The aim is to determine the pressure at which the mean nearest-neighbour distance of AlP (zinc blende) reaches 2.321 Å to within 0.003 Å. The question is addressed through calculations with PET-MAD-S 1.6 in UPET 0.3.1. Runs were possible at 0, 1.5, 3 and 6 GPa only, and the discussion below is confined to these settings.

At 0 GPa, the initial calculation yields a value of 2.371 Å.

At 1.5 GPa, the calculation gives 2.357 Å. This setting was selected because the preceding value was too high and because pressure usually brings the atoms closer together.

The straight line defined by the last two results crosses the target at roughly 5.4 GPa. The run at 6 GPa, the nearest setting, gives 2.320 Å.

The result agrees with the target of 2.321 Å to within the tolerance, so no further runs are required.